To identify a crystal with a minimum direct gap of 2.522 eV (tolerance 0.100 eV) among 10 crystals that contain yttrium, PBEsol calculations were run in VASP 6.6.1 for one candidate at a time.

For each candidate, the formation energy was already available from earlier calculations and is listed here.

```
candidate  structure  formation energy (eV/atom)
LaLu3Y2O9         Cm                     −3.5758
YScAl2N4        Pmm2                     −1.5042
Y2SeO2        I4/mmm                     −3.1732
LuYBi2O6        P3m1                     −2.4376
Y2AlN3            R3                     −1.4706
KYMgH6          P3m1                     −0.3050
YVNi2Sn2         R3m                     −0.4422
Y3AlIn4N8       C222                     −0.7353
Y2O3            R-3c                     −3.6505
YIn2N3          C2/c                     −0.5441
```

Candidates were selected using the trend found earlier for crystals that contain yttrium: a higher formation energy mostly came with a smaller minimum direct gap.

The initial candidate, LaLu3Y2O9, gave a minimum direct gap of 3.800 eV. The next candidate, LuYBi2O6, was chosen for its higher formation energy of −2.4376 eV/atom, because the previous value was too high. It gave 2.134 eV. Since the value fell short of the target, the next candidate had a lower formation energy. This was Y2SeO2 (−3.1732 eV/atom), which gave 2.462 eV. The calculation for Y2SeO2 gave 2.462 eV, which met the target of 2.522 eV.